On the choice of biaxial strain in the (001) plane that gives Sn4TeSe2S5 (Cm) a desired band gap

This section follows a search for the biaxial strain in the (001) plane that gives Sn4TeSe2S5 (Cm) a band gap of 0.37 eV, within 0.01 eV, the band gap being calculated with rSCAN in VASP 6.6.1. The geometries on which these values rest were obtained earlier by relaxation with r2SCAN. Runs are possible at no settings other than 0, +0.75, +1.5 and +2.25 %, so the question can be answered only to within the spacing of this set.

At 0 %, the starting point, the result is 0.30 eV. The search began at an end of the available settings, where the result proved too low. With every remaining option on the opposite side, the natural next step was +0.75 %, and it produced 0.37 eV. The value is within the tolerance, so the search stops at this point.